# Determination of the share of Zn replaced by Mg at which ZnO (zinc blende) attains a specified transverse speed of sound

The aim is a transverse speed of sound of 2.831 km/s (tolerance 0.070 km/s) for ZnO (zinc blende), to be reached by adjusting the share of Zn replaced by Mg. All runs are carried out with VASP 6.6.1 at the PBEsol level. Calculations are available only at the settings 0, 25, 50, 75 and 100 %.

The first run, at 50 %, gives 3.150 km/s. Too high a value is obtained, and with one run alone the direction cannot be judged. A second run at 75 % gives 3.536 km/s. A linear estimate from the last two results places the target near 29 %. The closest setting available is 25 %, which yields 2.843 km/s. Agreement with the target within the tolerance is reached, and the search is closed, three runs having been made.